Among 10 crystals of two elements, I search for a minimum direct gap of 5.135 eV within 0.200 eV, using r2SCAN in Quantum ESPRESSO for one candidate after another. The calculations start from structures previously relaxed with rev-vdW-DF2.

Each candidate's mean atomic mass is known beforehand and appears below.

```
candidate    structure  mean atomic mass (u)
MoO3              Pnma                 35.99
MoO3              Cmcm                 35.99
SiC        zinc blende                 20.05
BN           rock salt                 12.41
MoO3            P2_1/m                 35.99
BN            P6_3/mmc                 12.41
PtS2         CdI2 type                 86.40
AlN              P-6m2                 20.49
BN           NiAs type                 12.41
SiC           wurtzite                 20.05
```

Among crystals of two elements, those with a higher mean atomic mass have mostly shown a smaller minimum direct gap in earlier results. I relied on this when selecting candidates.

Starting with MoO3 (P2_1/m), I obtain a minimum direct gap of 3.005 eV. Since the value is below the target, I choose BN (rock salt), whose mean atomic mass is lower at 12.41 u. Its result is 6.473 eV. A linear estimate gives a mean atomic mass of about 21.51 u. The nearest remaining candidate is AlN with 20.49 u, and its result is 2.158 eV. Too low, so next comes SiC (zinc blende) with a lower mean atomic mass of 20.05 u, giving 5.062 eV. The search ends with SiC (zinc blende), which gives 5.062 eV, after four runs.